The runs below search for the biaxial strain in its plane that gives NbReS4 (single layer) a minimum direct gap of 1.415 eV, allowing 0.009 eV either way. They were done with PBE in GPAW. Within this data set, results can only be looked up at 0, +0.8, +1.6 and +2.4 %.

Starting at 0 %, the calculation gives 1.529 eV. The first run used a setting at one end of the available range, and its value came out too high. Only settings on one side of it remain, so the next run uses +1.6 %. It gives 1.409 eV. This meets the target of 1.415 eV within the tolerance. The search took two runs in total.